**Selecting from crystals that contain antimony on the basis of formation energy**

Here 11 crystals that contain antimony are searched for a formation energy of -1.94 eV/atom, within 0.07 eV/atom, with one candidate at a time calculated by SevenNet-l3i5 in SevenNet 0.13.0.

For every candidate the mean atomic mass is already known, as listed below.

```json
[
  {"candidate": "SbO2 (I4_1/amd)", "mean atomic mass (u)": 51.25},
  {"candidate": "GaTlSb2 (P-4m2)", "mean atomic mass (u)": 129.41},
  {"candidate": "Ga2InSbN4 (P-42m)", "mean atomic mass (u)": 54.01},
  {"candidate": "Al2GaInSbAs3 (P1)", "mean atomic mass (u)": 73.13},
  {"candidate": "CdSnSb2 (R3m)", "mean atomic mass (u)": 118.66},
  {"candidate": "GaAlSb2 (R3m)", "mean atomic mass (u)": 85.06},
  {"candidate": "AlGaIn2Sb4 (P-4m2)", "mean atomic mass (u)": 101.67},
  {"candidate": "Ge2BiSbTe5 (P1)", "mean atomic mass (u)": 123.78},
  {"candidate": "Al4In4Sb3AsP4 (Cm)", "mean atomic mass (u)": 70.71},
  {"candidate": "AlSbO4 (P3_221)", "mean atomic mass (u)": 35.46},
  {"candidate": "BiSbP2O8 (Pm)", "mean atomic mass (u)": 43.39}
]
```

For crystals that contain antimony, earlier results indicate that the formation energy is mostly higher where the mean atomic mass is higher. The search uses this as a guide. Calculated first, CdSnSb2 gives -0.02 eV/atom. With the result above the target, AlSbO4 is chosen for its lower mean atomic mass of 35.46 u. It gives -1.89 eV/atom. Since this is within the tolerance of the target value, this crystal is the one that was looked for, found after two runs.